### Searching crystals of space group P3m1 for a target effective hole mass

Among 14 crystals of space group P3m1, we want the one that reaches an effective hole mass of 0.37 mₑ, within 0.02 mₑ. We compute the effective hole mass with r2SCAN in VASP, one crystal after another.

From earlier calculations we already have the minimum direct gap of each candidate, and we put them in a table.

```
candidate   minimum direct gap (eV)
Mg6TeSe3S2                    1.976
Cd5HgS6                       1.047
AlBPN                         1.714
MgZnCdS3                      2.264
B2PN                          1.161
Si3Ge2Sn                      0.464
MgBeHg2Te4                    0.573
Cd3Te2Se                      0.714
Mg2Hg2SeS3                    0.892
ScAgS2                        2.304
SrMg2AsP                      2.486
AlBAsN                        0.808
Mg4TiSiO8                     5.133
Pb4Te2SeS                     1.234
```

For crystals of space group P3m1, earlier results tell us something useful: when the minimum direct gap is larger, the effective hole mass is mostly larger too. So we let the minimum direct gap steer the search.

First up is Si3Ge2Sn. It comes out at 0.15 mₑ. That lands too low. We choose AlBAsN, which has a larger minimum direct gap of 0.808 eV, and get 0.31 mₑ. A straight line through the last two results aims at a minimum direct gap near 0.937 eV. So we run Mg2Hg2SeS3, whose minimum direct gap of 0.892 eV is the closest left, and get 0.32 mₑ. Since we're below the target, we try Cd5HgS6, with its larger minimum direct gap of 1.047 eV. It gives 0.37 mₑ. Here we find it: this is the crystal we are after.